### Tuning the mean nearest-neighbour distance of NbAs (I4_1md) through the biaxial strain in the (001) plane

The mean nearest-neighbour distance of NbAs (I4_1md) is to be brought to 2.580 Å, within 0.002 Å, by choosing the biaxial strain in the (001) plane. Calculations use PBEsol in GPAW. Only the settings -2.4, -1.2, 0, +1.2 and +2.4 % are available for calculation.

Run 1 is at 0 % and gives 2.602 Å.

The search has so far given a value that is too high. We used the fact that stretching a crystal usually moves its atoms apart to choose the next setting. That setting is -2.4 %. The result is 2.579 Å.

The deviation from 2.580 Å is within the tolerance. In total, the search took two runs.